Here we're looking for the biaxial strain in the (0001) plane that gives W2MoS6 (P3m1) a maximum zone-centre phonon frequency without LO shift of 451.4 cm⁻¹, within 1.0 cm⁻¹. The calculations are done with rVV10 in the unnamed plane-wave code. The runs are limited to -3, -1.5, 0, +1.5 and +3 %, with nothing in between.

First try: 0 %, which gives 444.7 cm⁻¹.

The value is below the target, but one run doesn't tell us which way to move. At -3 % we get 457.3 cm⁻¹.

A linear estimate based on the last two runs says about -1.6 %. The nearest setting we have is -1.5 %, giving 451.4 cm⁻¹.

That's within the tolerance of the target, so we can stop here.

For reference, this is the full list of runs, kept in the order we ran them.

| strain (%) | max. phonon at Γ, no LO shift (cm⁻¹) |
|---|---|
| 0 | 444.7 |
| -3 | 457.3 |
| -1.5 | 451.4 |